### Looking through crystals of space group R3m that contain phosphorus for the required band gap

This search covers 10 crystals of space group R3m that contain phosphorus. The target is a band gap of 1.39 eV, with a tolerance of 0.06 eV, and I calculate the candidates singly with RPBE in Quantum ESPRESSO. I did not relax the structures in this step. They come from an earlier relaxation with PBEsol. The mean atomic mass of each candidate is already known and is listed below.

```
candidate   mean atomic mass (u)
In2AsP                        84
AlGaSbP                       62
Al2SbP                        52
Al2BiP                        73
Al5As4P                       47
Al2AsP                        40
Ga2AsP                        61
Al2Ga2InP5                    46
AlIn4P5                       64
GaInP2                        62
```

Among crystals of space group R3m that contain phosphorus, earlier results show that a higher mean atomic mass mostly goes with a smaller band gap. I let this guide which candidate to try.

Starting with AlIn4P5, I get 1.10 eV for the band gap.

The value is too low. So the next pick is Ga2AsP, whose mean atomic mass is lower, at 61 u. It gives 1.13 eV.

Since the result is too low, I moved to Al2SbP, whose mean atomic mass is lower at 52 u. The result is 0.44 eV.

For Al2SbP the value moved the wrong way, contrary to what the rule of thumb suggests. So the mean atomic mass does not decide everything, and I carry on. Since the result is too low, I moved to Al2AsP, whose mean atomic mass is lower at 40 u. The result is 1.44 eV.

This meets the target: Al2AsP gives 1.44 eV, after four runs in total.